Using the unnamed code with r2SCAN+SOC, runs at several values of the share of Cu replaced by Ag are made until the mean nearest-neighbour distance of CuSn (NiAs type) is within 0.01 Å of 2.84 Å. Runs are available only at the following settings: 0, 33.3, 66.7, 83.3 and 100 %.

The search starts at 83.3 %, which gives 2.74 Å. The result falls short of the target. A second run at 33.3 % is needed to see which way to go, and it gives 2.62 Å. The step went in the wrong direction, so the search turns around to 100 %, which gives 2.84 Å. So the answer is 100 %, which gives 2.84 Å. It took three runs to get there.

Each run described above appears in the table below, in the order in which it was carried out.

<table>
<tr><th>share replaced (%)</th><th>mean nearest-neighbour distance (Å)</th></tr>
<tr><td>83.3</td><td>2.74</td></tr>
<tr><td>33.3</td><td>2.62</td></tr>
<tr><td>100</td><td>2.84</td></tr>
</table>